The question is which of 12 crystals that contain gallium reaches an effective electron mass of 0.239 mₑ, to within 0.007 mₑ. Each candidate is calculated in turn using PBEsol+D3(BJ) in GPAW 26.7.0. Before these calculations, the structures were relaxed with a different method, PBE.

The minimum direct gap of each candidate is known from earlier calculations and is listed in the table below.

| candidate | structure | minimum direct gap (eV) |
|---|---|---|
| AlGa2InS6 | Cm | 1.014 |
| MgZnGa4O8 | F-43m | 2.681 |
| AlGa2InSe6 | Cm | 0.406 |
| GaInP2 | P-4m2 | 0.717 |
| AlGa5N6 | Cm | 2.090 |
| Ga5InP6 | Cm | 1.018 |
| GaAl3As4 | Pm | 1.001 |
| AlGa2AsP2 | P3m1 | 1.195 |
| Ga2AsP | Cm | 0.803 |
| AlGa2InO6 | Cm | 2.117 |
| AlGaIn2O6 | P-6m2 | 1.836 |
| KGaF4 | I4/mcm | 4.654 |

The choice was guided by earlier results for crystals that contain gallium, among which those with a larger minimum direct gap mostly also have a larger effective electron mass.

We start with AlGaIn2O6, which gives an effective electron mass of 0.215 mₑ. Too low, so a crystal with a larger minimum direct gap is tried: AlGa5N6, at 2.090 eV, which gives 0.183 mₑ. Against the rule of thumb, AlGa5N6 gives a result further from the target. The minimum direct gap alone therefore does not decide the outcome, and the search goes on. Since the value is too low, the next candidate is MgZnGa4O8, with a larger minimum direct gap of 2.681 eV. Its result is 0.239 mₑ. The result matches the target of 0.239 mₑ within the tolerance, so this crystal is the one sought.